Which of 8 crystals of space group Pnma has a minimum direct gap of 4.189 eV, to within 0.100 eV? To answer this, the minimum direct gap is calculated for individual candidates in turn, using LDA in VASP 6.6.1. The geometries were taken from an earlier relaxation with PBE+D3(BJ). The mean atomic masses of the candidates are known beforehand and are tabulated below.

| candidate | mean atomic mass (u) |
|---|---|
| Bi2S3 | 102.83 |
| WTeSe | 130.14 |
| BiSCl | 92.16 |
| Sb2Te3 | 125.26 |
| BiClO | 86.81 |
| BiSeCl | 107.80 |
| GeF2 | 36.88 |
| Sb2Se3 | 96.09 |

Earlier results for crystals of space group Pnma show that those with a higher mean atomic mass mostly have a smaller minimum direct gap. This guides the choice of the next candidate.

Starting with BiClO, the calculation yields a minimum direct gap of 3.196 eV. The result lies below the target, so GeF2 is taken next because of its lower mean atomic mass of 36.88 u. It gives 4.224 eV. This crystal matches the target of 4.189 eV within the tolerance. The search ends after two runs.